Among 8 crystals of space group I-4 that contain arsenic, one is sought whose formation energy equals -0.0548 eV/atom, to within 0.0100 eV/atom. Candidates are calculated one after another with PBEsol, using ABINIT.

The following table lists the candidates together with their mean atomic mass, which is already known.

\begin{tabular}{lr}
\hline
candidate & mean atomic mass (u) \\
\hline
ZnBeSn2As4 & 76.44 \\
Ga4InAs5 & 76.83 \\
BeSn2PbAs4 & 94.17 \\
BeCuSn2As4 & 76.21 \\
Ga5Sb4As & 91.06 \\
ScAsO4 & 30.65 \\
BeHgSn2As4 & 93.34 \\
Mg2HfSiAs4 & 69.36 \\
\hline
\end{tabular}

Among crystals of space group I-4 that contain arsenic, previous calculations indicate that a higher mean atomic mass generally accompanies a higher formation energy. The search is directed accordingly.

The first calculation concerns Ga5Sb4As and yields a formation energy of -0.1545 eV/atom.

The value lies below the target. The next candidate is therefore BeSn2PbAs4, with a higher mean atomic mass of 94.17 u, and its calculation yields 0.0635 eV/atom.

This result is too high, so a crystal with a lower mean atomic mass is taken next: BeHgSn2As4, whose mean atomic mass is 93.34 u. It gives -0.0596 eV/atom.

This crystal is therefore the one sought, and the search concludes.